Locating a prescribed band gap among crystals of space group P-6m2

The task is to identify, among 13 crystals of space group P-6m2, one with a band gap of 2.4 eV within 0.1 eV. Calculations with PBE+D3 in GPAW are carried out for one candidate at a time. Prior to these calculations, the crystal structures had been relaxed with PBE+D3(BJ). The table below gives the known mean atomic mass for every candidate.

```
candidate  mean atomic mass (u)
Al6PN5                     21.9
AlBPN                      20.7
ZnSnN2                     53.0
ZnGeN2                     41.5
GaBPN                      31.4
Ga6PN5                     43.3
CdPbSe2                   119.4
In2SeS                     85.2
NaGaSeS                    50.9
AlB3N4                     14.4
ZnPbSe2                   107.6
GaHgTe2                   131.4
GaAuSeS                    94.4
```

Within crystals of space group P-6m2, earlier results suggest that the band gap is mostly smaller where the mean atomic mass is higher. The candidates are chosen with this in mind.

The search started from GaAuSeS, for which the calculated band gap is 0.0 eV.

Since the value falls short of the target, the next candidate was chosen with a lower mean atomic mass. This is AlB3N4, at 14.4 u, and the result was 2.4 eV.

The result matches the target of 2.4 eV, so this is the crystal that was looked for.